## A target density among crystals that contain sulfur

Out of 16 crystals that contain sulfur, one is sought whose density equals 7.123 g/cm³ within 0.200 g/cm³. The density is computed candidate by candidate with rev-vdW-DF2 in VASP 6.6.1.

The following table gives the known mean atomic mass of each candidate.

```
candidate          mean atomic mass (u)
Re2SeS3 (P-6m2)                      91
BiSbSeS2 (R3m)                       95
WSnS4 (Cm)                           72
Pt2SeS3 (P-3m1)                      94
Sb4Se3S3 (Pmc2_1)                    82
Pb4SeS3 (Imm2)                      125
TiSn2S6 (P-31m)                      53
TiWTe2S2 (P3m1)                      92
HfSn2Se4S2 (P3m1)                    88
W4TeSe4S3 (P3m1)                    106
W2TeSe2S (P3m1)                     114
NbWTeS3 (P3m1)                       83
MoSnTe3S (P3m1)                     105
VWSe2S2 (P-6m2)                      76
ZrHfS4 (P-3m1)                       66
NbMoS4 (P-6m2)                       53
```

For crystals that contain sulfur, those with a higher mean atomic mass have mostly shown a higher density in earlier results. The choice of the next candidate follows this pattern.

1. BiSbSeS2 is calculated first. The result is 6.042 g/cm³.
2. The result is below the target. Moving to a higher mean atomic mass leads to W4TeSe4S3, whose mean atomic mass is 106 u. The calculation gives 8.766 g/cm³.
3. The result is above the target. Moving to a lower mean atomic mass leads to MoSnTe3S, whose mean atomic mass is 105 u. The calculation gives 6.636 g/cm³.

The search ends without a match. The results so far and the rule that guided the search put the mean atomic mass of the wanted crystal between 105 u and 106 u. None of the untried candidates falls in that range. The closest result was that of MoSnTe3S, at 6.636 g/cm³.